Screening of crystals of two elements for a chosen maximum zone-centre phonon frequency without LO shift

Calculations with AM05 (VASP) were run on one candidate after the other to find which of 12 crystals of two elements has a maximum zone-centre phonon frequency without LO shift of 458.0 cm⁻¹, with a tolerance of 30.0 cm⁻¹.

For reference, the table below lists the volume per atom of all candidates, taken from earlier calculations.

\begin{tabular}{lr}
\hline
candidate & volume per atom (Å³) \\
\hline
Si2Ge (Imm2) & 21.013 \\
YBi (rock salt) & 30.387 \\
SiC (zinc blende) & 10.331 \\
AlN (rock salt) & 8.257 \\
MgIn (P4/mmm) & 22.539 \\
Ir3Pb (Cu3Au type) & 15.857 \\
YAu (CsCl type) & 22.408 \\
CuAg (CsCl type) & 14.029 \\
InIr3 (Cu3Au type) & 15.178 \\
BeNi (CsCl type) & 8.624 \\
TiO2 (rutile) & 10.407 \\
MgTe (wurtzite) & 33.818 \\
\hline
\end{tabular}

In earlier results for crystals of two elements, a larger volume per atom usually came with a lower maximum zone-centre phonon frequency without LO shift. Candidates were selected with this in mind. First in line is MgIn, yielding 201.6 cm⁻¹. Below target. Next is CuAg, chosen for its smaller volume per atom (14.029 Å³), with the result 200.9 cm⁻¹. Against the expectation from the volume per atom, CuAg moves the result away from the target, showing that other factors matter as well. Since the value is below the target, the next choice is AlN, whose volume per atom is smaller at 8.257 Å³. The result is 468.7 cm⁻¹. Because this result lies within the tolerance, this crystal is the one sought, identified after three runs.